### Setting the lattice parameter a of Cd3Br4F2 (I4/mmm) by adjusting the pressure

At which pressure does the lattice parameter a of Cd3Br4F2 (I4/mmm) reach 7.8057 Å, within 0.0200 Å? Calculations with PBE in GPAW 26.7.0 answer this. Runs are possible at 0, 1.5, 3 and 4.5 GPa and at no other setting.

The search begins with a run at 0 GPa, which gives 8.1028 Å.

It is known that pressure usually shortens the lattice parameters. Since the value so far is too high, this points the search toward 3 GPa, and that setting gives 7.8135 Å.

The search is therefore complete after two runs, with the result within the tolerance.